The aim here is to find the strain along [110] under uniaxial stress at which the volume per atom of SiC (zinc blende) comes to 10.28 Å³, within 0.01 Å³. Each step is an EDIP calculation run in LAMMPS. Calculations are available only at -2, -1, 0, +1 and +2 %, so the answer has to be one of these settings.

The search opens with a run at -2 %, which gives 10.26 Å³. The value so far is too low. Since stretching a crystal usually gives it more volume, the next setting to try is -1 %, which gives 10.32 Å³. The results for the adjacent settings -2 % and -1 % straddle 10.28 Å³, and neither is close enough. Of the two, -2 % is nearer, giving 10.26 Å³. Drawing a straight line between the two results, one would expect to reach the target at about -1.7 %.